Calculations with r2SCAN in the unnamed code are used to determine the isotropic strain at which the energy above the undeformed crystal of YN (rock salt) equals 57 meV/atom, within a tolerance of 3 meV/atom. Calculations can be carried out only at the following settings: +0.5, +1, +1.5, +2, +2.5 and +3 %.

At +0.5 %, the calculation yields 2 meV/atom.

The value obtained so far is too low. Since the energy rises as the crystal is deformed further, the next run uses +1.5 %, which gives 15 meV/atom.

Since the previous step did not go far enough, the search continues at +2 %, with the result 26 meV/atom.

The value moved toward the target without reaching it. Continuing in the same direction, +2.5 % gives 40 meV/atom.

The direction is correct, yet the step was too small. We proceed to +3 % and obtain 57 meV/atom.

With this value the target of 57 meV/atom is met within the tolerance, and the search is finished.